At which biaxial strain in the (110) plane does BaTiO3 (P4mm) reach an electronic permittivity of 6.147, within 0.010? We answer that by running LDA calculations in Quantum ESPRESSO 7.5. Before any of this, the crystal structures were relaxed using r2SCAN. We can only run it at -2.4, -1.6, -0.8 and 0 %, so those are the settings to pick from.

We start at -2.4 % and get 6.339. Too high on the first try, and that was at the end of the range, so there is nothing further in that direction. We go to -1.6 %, which comes out at 6.235. The linear estimate from the last two runs puts the target at about -0.92 %. At -0.8 %, the nearest option, we get 6.145. This result meets the target within the tolerance, and with three runs made, we're finished.

For reference, this is the full list of runs, kept in the order we ran them.

\begin{tabular}{lr}
\hline
strain (\%) & electronic relative permittivity \\
\hline
-2.4 & 6.339 \\
-1.6 & 6.235 \\
-0.8 & 6.145 \\
\hline
\end{tabular}